## Finding among crystals that contain arsenic a crystal with a given band gap

The target is a band gap of 1.89 eV, within 0.07 eV, and the candidates are 12 crystals that contain arsenic. Calculations with PBEsol0 in VASP 6.6.1 are run for one candidate after another. The crystal structures used here were relaxed beforehand with PBE.

For all candidates, the mean atomic mass is available before the search begins. The values are as follows.

```
candidate      structure  mean atomic mass (u)
AlGaAsP              R3m                 50.65
AlFeBiAsO6            R3                 46.27
AlGaInAs3           P3m1                 72.72
Hf2AsClO2           P2_1                 83.23
GaInAs2              R3m                 83.60
Al4SbAsP2           Pmm2                 45.82
Al3Ga3Sb3As2P       P31m                 69.68
Ga2SbAs            P-4m2                 84.03
AlIn3Sb2As2           Cm                 95.60
Al5GaIn2As6N2         Cm                 56.99
Al3Ga3Sb3As2P       P31c                 69.68
B6AsP2N3            P31m                 20.31
```

In earlier results for crystals that contain arsenic, the band gap mostly falls as the mean atomic mass rises, so that a higher mean atomic mass goes with a smaller band gap. The candidates are chosen accordingly. The search begins with GaInAs2, which gives 0.69 eV. To bring the value up, the next candidate should have a lower mean atomic mass. The choice is Al5GaIn2As6N2, at 56.99 u, which gives 1.16 eV. The result is below the target. The search therefore moves to a crystal with a lower mean atomic mass, Al4SbAsP2 (45.82 u), which gives 1.92 eV. This crystal is the one that was looked for, so the search ends here.